### A search over biaxial strain in the (0001) plane for the wanted mean nearest-neighbour distance of Al3SbAs2 (P3m1)

Take Al3SbAs2 (P3m1). We change its biaxial strain in the (0001) plane until the mean nearest-neighbour distance is 2.483 Å, within 0.001 Å. The calculations are LDA, done in GPAW 26.7.0. There are runs at -1, -0.5, 0, +0.5 and +1 %. Those are the only settings we can use.

The first run is at -0.5 %. It gives 2.481 Å.

The value came out too low. What we know is that stretching a crystal usually moves its atoms apart. So +0.5 % is the sensible next step. It gives 2.487 Å.

A linear estimate from the last two points puts the target near -0.17 %. We run at 0 %, the closest available setting. That gives 2.484 Å.

This is close enough to 2.483 Å. We are done, after three runs.